Search over the pressure for a target density in Pt2SiGe (Pmn2_1)

The target is a density of 14.4 g/cm³ ± 0.1 g/cm³ for Pt2SiGe (Pmn2_1). The pressure is varied and each setting is evaluated with PBEsol in GPAW. Calculations are available only at the following settings: 0, 5, 10 and 20 GPa.

An initial run at 5 GPa gives 13.4 g/cm³.

The result so far is too low. Given that pressure raises the density, 20 GPa is chosen next and yields 14.3 g/cm³. The target of 14.4 g/cm³ is thus reached within tolerance after two runs.